Using the unnamed code with PBE, we change the biaxial strain in the (100) plane for FeNi4Ir2Ge (P4/mmm) until its density lies within 0.010 g/cm³ of 12.655 g/cm³. Only -1.5, -1, -0.5 and 0 % are available as settings for the runs.

At -0.5 %, the first result is 12.581 g/cm³. The value so far is too low. Since stretching a crystal usually lowers its density, the next setting is -1 %, which gives 12.658 g/cm³. That meets the target 12.655 g/cm³ within the tolerance. Search complete after two runs. Between the runs, interpolation gives about -0.981 % for a value of exactly 12.655 g/cm³.